This search covers 11 single layers. It looks for an effective electron mass of 0.641 mₑ, within 0.020 mₑ. Each run is a PBEsol calculation in VASP 6.6.1 for a single candidate. Earlier calculations give the band gap for every candidate. The table lists them.

```
candidate,band gap (eV)
MnCdBr3Cl,1.7
AgBiSb2Se6,0.5
Ga4TeSe2S,1.4
Ba3SO6,3.1
In2Si2Te5S,0.8
CaH2O2,3.7
Na2SnH6S6,2.7
ZrSn2SeS5,0.7
Ga5In3Se8,1.8
Cs2O,0.9
Ga3P2N,1.2
```

Among single layers, a larger band gap mostly goes with a larger effective electron mass. Earlier results show this. The search uses it as a guide.

1. Run 1: Ga5In3Se8. Result: 0.167 mₑ.
2. Since the value is too low, Ba3SO6 follows. Its band gap of 3.1 eV is larger. The calculation gives 0.631 mₑ.

This crystal matches the target of 0.641 mₑ. The search is complete after two runs.